### Biaxial strain in the (0001) plane as a means of setting the strain normal to the plane of In6As5N (P31m)

The aim here is to find the biaxial strain in the (0001) plane for which In6As5N (P31m) has a strain normal to the plane of -1.414 %, within 0.100 %, using LDA calculations in CP2K. Runs are limited to -2.4, -1.2, +1.2 and +2.4 %, and no intermediate settings are available.

The initial calculation at +1.2 % yields -0.718 %.

Physically, a crystal that is stretched in a plane usually gets thinner across it. As the value so far is too high, the next run was made with +2.4 %, which yields -1.413 %. This lies within the tolerance, and the search is complete after two runs in total.